The target is a formation energy of -1.439 eV/atom, within 0.090 eV/atom, among 10 crystals that contain hafnium. Calculations with LDA in Quantum ESPRESSO 7.5 were done for one candidate at a time. The following table lists the known mean atomic mass of each candidate.

| candidate | mean atomic mass (u) |
|---|---|
| Ba2HfTiO6 (P4/mmm) | 60 |
| Hf3TiO8 (Amm2) | 59 |
| ZrHfTiGeO8 (I-4) | 43 |
| HfTiCN (P4/mmm) | 63 |
| HfMoN2 (P-6m2) | 76 |
| ZrHf2Nb3N6 (P3m1) | 68 |
| Zr2HfTiN4 (Pmm2) | 58 |
| Hf3TiN4 (Imm2) | 80 |
| HfWO5 (Pmn2_1) | 63 |
| HfTiAsC (P4/mmm) | 78 |

For crystals that contain hafnium, earlier results suggest that a higher mean atomic mass usually goes with a higher formation energy. This trend helped to decide which candidate to try next. The search started with ZrHfTiGeO8, giving a formation energy of -3.263 eV/atom. The value is below the target, so the next candidate has a higher mean atomic mass. This is ZrHf2Nb3N6 (68 u), which gives -1.812 eV/atom. A linear estimate based on the last two results suggests a mean atomic mass of about 74 u. Of the remaining crystals, HfMoN2 (76 u) lies nearest to this, and its result is -1.272 eV/atom. The closest result obtained was -1.272 eV/atom, for HfMoN2. According to the trend in the results and the guiding rule, a mean atomic mass between 68 u and 76 u would be needed, but no candidate left to try had a value in that range, and so the search was brought to an end at this point.